The question here is which biaxial strain in the (001) plane brings the density of Fe2As (P4/nmm) to 8.03 g/cm³, within 0.01 g/cm³. I ran PBE in VASP to find it. The available runs cover -0.75, 0, +0.75 and +1.5 % and nothing in between.

Starting at 0 %, I obtain 7.96 g/cm³. With the value too low, I used what is known from physics: stretching a crystal usually lowers its density. That pointed me to -0.75 %, and the run gave 8.03 g/cm³. This result meets the target within the tolerance, and two runs were enough.